Finding the biaxial strain in the (001) plane that gives SnSiO4 (F222) a chosen minimum direct gap

At which biaxial strain in the (001) plane does the minimum direct gap of SnSiO4 (F222) reach 2.47 eV, within 0.01 eV? Calculations with PBE in VASP 6.6.1 answer this. The search is limited to the settings -3, -2, -1 and 0 %, since runs are possible there and nowhere else.

At 0 %, the first value is 2.51 eV. The first run used a setting at one end of the range, and its result was too high. Only settings on one side of it remain. The next run uses -1 % and gives 2.47 eV. This result is close enough to the target, so no further run is needed.